## Progress report: searching point defects in crystals that contain selenium for a chosen change in volume per atom

Using r2SCAN+D3(BJ) in VASP, we calculate the change in volume per atom of 11 point defects in crystals that contain selenium one at a time until we find one at 2.8 %, within 0.2 %.

For each candidate, the distance to the site's neighbours is known from previous calculations, as listed below.

```
candidate  crystal structure                      defect  mean distance to neighbours (Å)
WMo3Se2S6               Pmm2  Bi-doped, cell of 24 atoms                             2.86
Pt2SnSe6               P-3m1                    12.5% In                             2.71
WMo3Se4S4                R3m   P-doped, cell of 24 atoms                             2.41
Mo2Se3S                 P3m1  Sb-doped, cell of 24 atoms                             2.75
Pt5Te2Se8               P3m1  Sb-doped, cell of 45 atoms                             2.64
SnSe2              CdI2 type   I-doped, cell of 27 atoms                             3.06
Hf4TeSe7                  Pm                    14.3% Bi                             3.05
TiSnSeS3                P3m1                    5.56% Bi                             2.95
Hf2Se3S                 P3m1  As-doped, cell of 24 atoms                             2.64
ZrTiSe4                 P2/m                      25% Bi                             3.00
Zn5SeS4                  R3m                     8.33% P                             2.30
```

Within point defects in crystals that contain selenium, earlier results link a larger distance to the site's neighbours to a larger change in volume per atom in most cases. This relation shapes the choice of candidates.

Our first calculation was for As-doped Hf2Se3S. Its change in volume per atom is -0.7 %. That is too low, so the next candidate should have a larger distance to the site's neighbours. We chose I-doped SnSe2, whose distance to the site's neighbours is 3.06 Å, and it gives 3.5 %. The last two results define a straight line that reaches the target at a distance to the site's neighbours of about 2.99 Å. Among those left, ZrTiSe4 with 25% Bi is closest (3.00 Å), and its result is 5.3 %. This is a step away from the target. ZrTiSe4 with 25% Bi does not follow the rule of thumb, so the distance to the site's neighbours cannot be the whole story. Since the value is too high, we picked Pt2SnSe6 with 12.5% In, which has a smaller distance to the site's neighbours of 2.71 Å. The result is 0.5 %. Drawing a straight line through the last two results, we expect the target at a distance to the site's neighbours of roughly 2.85 Å. Bi-doped WMo3Se2S6, with 2.86 Å, is the nearest remaining candidate and gives 2.7 %. This is within the tolerance, so this crystal is the one sought.